### Adjusting biaxial strain in the (0001) plane to obtain a given density for MnBi (NiAs type)

At which biaxial strain in the (0001) plane does the density of MnBi (NiAs type) come to 10.09 g/cm³, within 0.02 g/cm³? I settle this with PBEsol calculations in VASP. The set of settings I can compute is fixed to -1.2, 0, +1.2 and +2.4 %, and no other setting can be checked.

I start at −1.2 %. The result is 10.24 g/cm³. So far the value is too high. It is known that stretching a crystal usually lowers its density. I therefore choose +1.2 % as the next setting and obtain 9.96 g/cm³.

The linear estimate from the last two runs is about +0.1 %. The closest setting is 0 %. It gives 10.10 g/cm³. This is within the tolerance, so I stop here.

I list the complete sequence of runs below, in the order in which I performed them.

```
strain (%)  density (g/cm³)
−1.2                  10.24
1.2                    9.96
0                     10.10
```